We search among 13 crystals that contain phosphorus for one with a transverse speed of sound of 3.6 km/s within 0.1 km/s, computing one candidate after the other with PET-MAD-S 1.6 in UPET 0.3.1. Each candidate comes with a known mean atomic mass, listed below.

| candidate | structure | mean atomic mass (u) |
|---|---|---|
| TaNb5P6 | Cm | 69.28 |
| B6AsP5 | Cm | 24.55 |
| Al2GaP3 | I-4m2 | 36.10 |
| Nb5MoP3C3 | P3m1 | 57.45 |
| In3SbAsP | Imm2 | 95.35 |
| CuPSe | Pnma | 57.83 |
| Al6Sb3As2P | Cm | 59.00 |
| AlIn5SbAs3PN | P1 | 82.72 |
| Zr4GeP7 | Pm | 54.53 |
| Al3In2Sb2P3 | Cm | 64.70 |
| Nb2AsP | Imm2 | 72.93 |
| Be2PbP2 | P-3m1 | 57.43 |
| Ga6As3P2N | Cm | 59.92 |

Earlier results for crystals that contain phosphorus show that those with a higher mean atomic mass mostly have a lower transverse speed of sound. We use this to guide the choice. A first calculation for B6AsP5 yields 6.6 km/s. That is too high, so we take a crystal with a higher mean atomic mass: Nb2AsP, with 72.93 u. It gives 3.6 km/s. The result satisfies the target 3.6 km/s, so the search ends here. It takes two runs.